### Selecting a candidate by minimum direct gap from crystals of three elements

To find which of 16 crystals of three elements reaches a minimum direct gap of 1.8 eV (within 0.2 eV), candidates were run one by one with mBJ in VASP. All geometries come from an earlier relaxation with PBE. For guidance, the table gives the already known mean atomic mass of every candidate.

| candidate | structure | mean atomic mass (u) |
|---|---|---|
| Sc3TaO7 | Cmmm | 38.89 |
| NaLuO2 | I4_1/amd | 57.49 |
| Ag3BSe3 | R-3c | 81.62 |
| Hg3SiO5 | P4/nmm | 78.87 |
| AgReO4 | I4_1/a | 59.68 |
| K2CuSb | Cmcm | 65.88 |
| HfSi2O6 | C222 | 36.74 |
| AlBP2 | Pm | 24.93 |
| ZrSi2O6 | C222 | 27.04 |
| TiSiO4 | P-42_1m | 23.32 |
| MgSiN2 | Pna2_1 | 20.10 |
| RbReO4 | I4_1/a | 55.95 |
| YInN2 | R-3m | 57.94 |
| YAgF4 | R-3m | 45.46 |
| AlInO3 | Cm | 37.96 |
| Al2BiAs | R3m | 84.47 |

Guided by earlier results for crystals of three elements, where a higher mean atomic mass mostly came with a smaller minimum direct gap, the search picks candidates accordingly. The first candidate is YInN2, and its minimum direct gap comes out as 2.8 eV. With the result too high, the search moves to K2CuSb, whose mean atomic mass is 65.88 u, a higher value. It yields 1.9 eV. Since this crystal fits, the search stops after two runs.